We determine the biaxial strain in the (001) plane at which the volume per atom of InAu2Pd (P4/mmm) reaches 16.648 Å³, within 0.006 Å³, using LDA calculations in SIESTA. Calculations are available only at -3, -2, -1 and 0 %.

A first run at -3 % returns 16.575 Å³. It is known that stretching a crystal usually gives it more volume. As the result was too low, the search moved to -2 % and obtained 16.647 Å³. The run at -2 % gives 16.647 Å³, which meets the target of 16.648 Å³. The search took two runs.